# Finding the strain along [001] under uniaxial stress at which Co3PtSi2Ge2 (Pm) reaches a target density of states near the Fermi level

At which strain along [001] under uniaxial stress the density of states near the Fermi level of Co3PtSi2Ge2 (Pm) comes to 0.415 states/eV per atom, within 0.005 states/eV per atom, is settled here by calculations with TPSS in VASP 6.6.1. Structural relaxation had already been done with r2SCAN, and the calculations use those structures. Only the settings -2, -1, 0, +1 and +2 % were available for the runs.

First, 0 % is tried, giving 0.388 states/eV per atom. One run does not reveal in which direction a higher value lies, so a second run is made at -2 %. The result is 0.445 states/eV per atom. A straight line through the last two runs reaches the target at about -0.9 %. The nearest available setting is -1 %, and it gives 0.414 states/eV per atom. Here the tolerance is met, and the search stops after three runs in total.